A target net spin moment per atom in crystals that contain iron

Take 10 crystals that contain iron. We're looking for a net spin moment per atom of 1.55 μB, to within 0.06 μB. We compute one candidate at a time, with PBEsol in VASP 6.6.1.

The table below shows the density of states near the Fermi level for each candidate. We have these from earlier calculations.

```
candidate              DOS within 0.2 eV of the Fermi level (states/eV per atom)
ScFe2 (cubic Laves)                                                          0.7
Fe7Co (Im-3m)                                                                0.8
MnAl2FePt4 (R-3m)                                                            0.8
FeNiPt (Imm2)                                                                0.9
Fe5CoNi4 (P2/m)                                                              0.8
FeCoPt (C2/m)                                                                1.0
Fe2Co3Ni (Pmm2)                                                              1.1
FeNi3 (R-3m)                                                                 1.2
Ti2MnAl2FePt2 (P-4m2)                                                        0.3
FeMo7 (Im-3m)                                                                0.7
```

In crystals that contain iron, earlier results link the two. A higher density of states near the Fermi level mostly means a larger net spin moment per atom. We let that steer the choice. Let's begin with FeMo7. We get 0.24 μB. Too low. So next we want a higher density of states near the Fermi level. That's Fe2Co3Ni, at 1.1 states/eV per atom. It gives 1.74 μB. Put a straight line through the last two results. It puts the target at a density of states near the Fermi level of about 1.0 states/eV per atom. Of those left, FeCoPt comes closest, at 1.0 states/eV per atom. It gives 1.58 μB. That is close enough to 1.55 μB. We are done after three runs.